For Ta2O5 (I4/mmm), the pressure is varied until the mean nearest-neighbour distance equals 1.8965 Å within 0.0010 Å. Each run is a SevenNet-l3i5 calculation in SevenNet. The set of permitted settings is 0, 2, 4 and 6 GPa. Runs outside this set are not possible.

Run 1 at 0 GPa: 1.9223 Å. Value so far: too high. Known behaviour: pressure usually brings the atoms closer together. Next setting: 2 GPa, result 1.9134 Å. By a linear estimate, the target lies at about 5.8 GPa. Running at the nearest available setting, 6 GPa, gives 1.8972 Å. The result meets the target of 1.8965 Å within tolerance. The search ends after three runs.